# On the share of Zn replaced by Cd needed for a given lattice parameter b in Mg4Zn3O7 (C2/m)

Calculations with SevenNet-l3i5 in SevenNet are used to find at which share of Zn replaced by Cd the lattice parameter b of Mg4Zn3O7 (C2/m) comes to 4.45 Å, within 0.01 Å. Runs could be performed at 0, 33.3, 66.7 and 100 % and at no other settings.

A first calculation at 0 % gives 4.29 Å. With the first run placed at the extreme end of the range and its result too low, the search could only move in one direction. 33.3 % was therefore tried next, giving 4.38 Å. A straight line through the last two runs reaches the target at about 59 %. The nearest available setting is 66.7 %, which gives 4.45 Å. The result falls within the tolerance, which concluded the search.